# Screening of crystals that contain indium for a target effective electron mass

The 11 candidates are crystals that contain indium, and the aim is an effective electron mass of 0.217 mₑ within 0.009 mₑ. Calculations use SCAN in VASP 6.6.1, one candidate per run. Prior to these calculations, all structures had been relaxed with PBEsol. Values of band gap from earlier calculations are given for each candidate in the table below.

\begin{tabular}{lrr}
\hline
candidate & structure & band gap (eV) \\
\hline
Lu3InN4 & P4/mmm & 0.910 \\
AlGa2InO6 & P-3m1 & 2.734 \\
Sc2AlInO6 & R3 & 4.159 \\
Y3InN4 & I4/mmm & 1.315 \\
ScGa2In3N6 & Cm & 1.096 \\
Al2In4SbP5 & Pm & 0.601 \\
MgAlInO4 & R3m & 3.200 \\
ScInN2 & P-6m2 & 0.600 \\
AlGa3In2N6 & Cm & 1.262 \\
ScAlGaInO6 & Cm & 3.437 \\
Al5InSb2As4 & Pmm2 & 0.823 \\
\hline
\end{tabular}

Among crystals that contain indium, a larger band gap has mostly gone with a larger effective electron mass in earlier results. The choice is guided by this.

1. A first calculation, for ScInN2, gives 0.134 mₑ.
2. Too low. Next comes Y3InN4, whose band gap is larger (1.315 eV). Result: 0.217 mₑ.

This crystal meets the target. The search was completed in two runs.